Problem: at which pressure does the lattice parameter a of BaSrO2 (P4/mmm) reach 3.61 Å, within 0.01 Å? Calculations with rigid-ion Morse in LAMMPS answer this. Only the following settings are available: 0, 3, 6 and 12 GPa.

Starting at 0 GPa, the result is 3.78 Å. Here the value is too high. It is known that pressure usually shortens the lattice parameters, so 3 GPa is chosen next. The run gives 3.72 Å. Drawing a straight line through the last two results puts the target at about 8.5 GPa, so 6 GPa is run next and gives 3.68 Å. From the last two runs, a linear estimate gives about 11.3 GPa. Of the settings available, 12 GPa is nearest: 3.61 Å. Since this lies within the tolerance of the target value, no further runs are needed.